For HfSnO4 (P-4m2), the change in volume per atom depends on the pressure. We look for the setting that gives -3.55 %, within 0.30 %, using PBEsol in GPAW. The available settings are limited to 3, 6, 9 and 12 GPa. Other settings cannot be computed.

At 3 GPa, the starting point, the value comes out as -1.59 %. The first setting tried was the outermost one available. The value it produced was too high. Only one direction is left open. The next run uses 9 GPa and returns -4.35 %. A linear estimate from the last two runs puts the target at about 7.3 GPa. The closest setting we can use is 6 GPa, and it gives -3.03 %. The settings 6 GPa and 9 GPa are neighbours, and the target of -3.55 % lies between their results. Neither result is within the tolerance, though. The closest is 6 GPa, with -3.03 %. A straight line between the two results reaches the target at about 7.2 GPa.

The following table sums up the runs. They are listed in the same order as they were performed.

```
pressure (GPa)  change in volume (%)
3                              -1.59
9                              -4.35
6                              -3.03
```